Target: a mean nearest-neighbour distance of 2.1624 Å for Zr2NbO6 (P-3m1), within 0.0010 Å. The setting varied is biaxial strain in the (0001) plane, and each run uses WC in SIESTA. No settings other than 0, +1.2, +2.4 and +3.6 % are available for calculation.

The first run, at +3.6 %, gives 2.1354 Å. The search began at one end of the range, where the value came out too low. Moving to the only side left, +2.4 % gives 2.1506 Å. A straight line through the last two runs reaches the target at about +1.5 %. The nearest available setting is +1.2 %, which gives 2.1629 Å. The result is close enough to the target, and no further runs are needed.